The task is to find, among 11 sheets that contain molybdenum, a crystal whose ionisation energy is 8.0 eV to within 0.2 eV. I run r2SCAN+rVV10 calculations in the unnamed code for one candidate after another. I start from the mean nearest-neighbour distance of each candidate, known from earlier calculations:

```
candidate          form  mean nearest-neighbour distance (Å)
ZnMoO4         2 layers                               1.8285
MoTe2          4 layers                               2.7202
MoSeS          2 layers                               2.4413
MoTe4Br    single layer                               2.7577
WMoTe4         2 layers                               2.7201
MoO3           2 layers                               1.7545
WMoS4      single layer                               2.4015
MoSe2          2 layers                               2.5269
MoS2           3 layers                               2.4034
CoMoTeO6       2 layers                               1.8476
WMoO6          2 layers                               1.7672
```

Earlier results on sheets that contain molybdenum link a larger mean nearest-neighbour distance to a lower ionisation energy in most cases, and I rely on that when picking candidates. For MoO3, the first crystal I calculate, the result is 8.9 eV. Too high, so the next candidate should have a larger mean nearest-neighbour distance. I pick CoMoTeO6, with 1.8476 Å, which gives 6.5 eV. The linear estimate from the last two results is a mean nearest-neighbour distance of about 1.7894 Å. Among the remaining crystals, WMoO6 with 1.7672 Å is nearest, and its result is 9.2 eV. From the last two results, a straight line suggests a mean nearest-neighbour distance near 1.8029 Å. I take ZnMoO4, the nearest of those left at 1.8285 Å, and obtain 8.0 eV. So this is the crystal the search was after, and I stop here.